Tuning the density of NbMoN2 (P-3m1) through the biaxial strain in the (10-10) plane

The question was which biaxial strain in the (10-10) plane brings the density of NbMoN2 (P-3m1) to 8.32 g/cm³, give or take 0.03 g/cm³. I answered it with PBE runs in the unnamed plane-wave code. Keep in mind that the settings are limited to -2.4, -1.2, 0, +1.2 and +2.4 %.

The first run, at 0 %, gave 8.60 g/cm³.

The value so far is too high. We know that stretching a crystal usually lowers its density. So I tried +2.4 % next. It gives 8.34 g/cm³. This lies within the tolerance of the target. The search took two runs.